The task is to find which of 12 crystals of space group C2/m has a mean nearest-neighbour distance of 2.163 Å, within 0.030 Å. The mean nearest-neighbour distance is calculated for one candidate at a time, with PBEsol in CP2K 2026.2. The mean atomic mass needs no calculation here. The known values are listed below.

| candidate | mean atomic mass (u) |
|---|---|
| Na3LuY2S6 | 51 |
| TaSeN | 91 |
| BaBiO3 | 79 |
| AlCu | 45 |
| WMo5 | 111 |
| Ti3SiO8 | 25 |
| Ge3SnO8 | 39 |
| Sr4TiSnO8 | 46 |
| Rb12IBr10Cl | 83 |
| W2As3 | 118 |
| ZrNb4N5 | 53 |
| In2Pd3Bi2 | 138 |

Earlier results cover crystals of space group C2/m. In them, a larger mean nearest-neighbour distance usually accompanies a higher mean atomic mass. That trend guides which candidate comes next.

The first candidate is WMo5. Its mean nearest-neighbour distance comes out at 2.721 Å.

This lies above the target. The search moves to a lower mean atomic mass. The candidate is BaBiO3 (79 u), and it gives 2.295 Å.

The result is above the target. So a crystal with a lower mean atomic mass comes next: ZrNb4N5, at 53 u. It yields 2.177 Å.

This crystal is the one sought. The search ends.